I looked for a minimum direct gap of 3.879 eV, within 0.200 eV, among 12 crystals of two elements. Each candidate was calculated in turn, using RPBE in ABINIT. The structures were relaxed with PBE before these calculations.

The mean atomic mass is already known for every candidate. Here it is:

\begin{tabular}{lr}
\hline
candidate & mean atomic mass (u) \\
\hline
SnO2 (Pna2\_1) & 50 \\
SiC (P3m1) & 20 \\
SiC (Imm2) & 20 \\
SiO2 (C222\_1) & 20 \\
SiO2 (P4\_12\_12) & 20 \\
ZrO2 (fluorite) & 41 \\
SiO2 (P3\_221) & 20 \\
SiO2 (C2/c) & 20 \\
SiO2 (Pna2\_1) & 20 \\
SnO2 (C2/c) & 50 \\
SiO2 (P6\_222) & 20 \\
SiGe3 (P-4m2) & 61 \\
\hline
\end{tabular}

I chose by mean atomic mass. In earlier results for crystals of two elements, crystals with a higher mean atomic mass mostly have a smaller minimum direct gap.

First up was SiO2 (C2/c). The result was 5.671 eV. That is too high, so I picked a crystal with a higher mean atomic mass: ZrO2, at 41 u. It gave 3.819 eV. That matches 3.879 eV within the tolerance. This is the one. It took two runs.